The task is to find, among 13 crystals that contain aluminium, a crystal whose elastic constant C33 is 73.2 GPa within 10.0 GPa. I run MACE-MPA-0 in MACE for one candidate after another. From earlier calculations I already know the formation energy of every candidate:

```
candidate    structure  formation energy (eV/atom)
AlIr2Si2         P-3m1                     -0.6340
Zr4AlC3       P6_3/mmc                     -0.7961
AlGa5Sb3As3       P3m1                     -0.2440
Al4Ga3As3P4        R3m                     -0.4872
Al2Ga2Sb3As      P-4m2                     -0.1980
AlIn2As3          P3m1                     -0.2945
Al2GaIn4Sb7        R3m                     -0.1225
ZrHfAlN3          P3m1                     -1.4704
AlGaBi2           P3m1                      0.0371
AlGa2SbAs2       I-4m2                     -0.3127
Al3Ga3AsP5        P3m1                     -0.5087
Nb6AlSiC4        P-6m2                     -0.5709
Al3Ni2Au3         P4mm                     -0.3021
```

I choose the candidates using a trend from earlier results: among crystals that contain aluminium, the elastic constant C33 is mostly lower where the formation energy is higher.

For AlIr2Si2, the first candidate, I get an elastic constant C33 of 283.2 GPa.

This is too high, so I take a crystal with a higher formation energy next: AlGaBi2, whose formation energy is 0.0371 eV/atom. It gives 75.9 GPa.

This is the crystal I was looking for, so the search ends after two runs.